### Finding the thickness of a film with (001) faces that gives HfC (rock salt) the work function we want

For HfC (rock salt), we look for the thickness of a film with (001) faces that brings the work function to 3.141 eV, within 0.050 eV. Each run uses PBEsol in GPAW 26.7.0. We can only run calculations at 4.6, 9.2, 13.8 and 18.4 Å, so those are the settings we have to work with.

Running first at 9.2 Å, we get 4.032 eV.

We're above the target, but with a single run we can't tell which direction helps. So we run at 13.8 Å and get 4.178 eV.

We went the wrong way, so the next run is at 4.6 Å, on the other side. It gives 3.135 eV.

This one lands close enough to 3.141 eV, inside the tolerance, and the search ends.